### Candidates for a target formation energy among crystals that contain aluminium

Candidates: 13 crystals that contain aluminium. The formation energy of each is calculated in turn with PBEsol in VASP until one reaches −0.453 eV/atom within 0.050 eV/atom.

For each candidate, volume per atom is already available from earlier calculations:

| candidate | volume per atom (Å³) |
|---|---|
| ScAlCu2O4 (P312) | 11.2 |
| TiNbAl4 (Amm2) | 15.7 |
| AlIn3As4 (Pm) | 26.8 |
| BeAl2Rh3 (P-3m1) | 12.3 |
| Al4In4Bi4As3P (Imm2) | 29.4 |
| AlGa4P2N3 (Cm) | 14.3 |
| Al8As5P3 (Amm2) | 22.0 |
| Ti3AlN4 (P-43m) | 11.5 |
| V4AlN3 (P6_3/mmc) | 10.1 |
| AlGa2Sb3 (P3m1) | 28.8 |
| Ti4AlSi3 (I4/mmm) | 14.3 |
| AlCuRh2 (Pmm2) | 13.1 |
| AlCo (CsCl type) | 11.2 |

For crystals that contain aluminium, earlier results show that those with a larger volume per atom mostly have a higher formation energy. The next candidate is chosen on this basis.

1. Candidate 1: Al4In4Bi4As3P. Result: −0.059 eV/atom.
2. The last value is too high. Moving to a smaller volume per atom, the next candidate is AlIn3As4, with 26.8 Å³. It gives −0.236 eV/atom.
3. From a straight line through the two latest results, the target corresponds to a volume per atom of about 23.6 Å³. The next candidate is Al8As5P3, at 22.0 Å³, with a result of −0.482 eV/atom.

This is the crystal sought, and the search ends.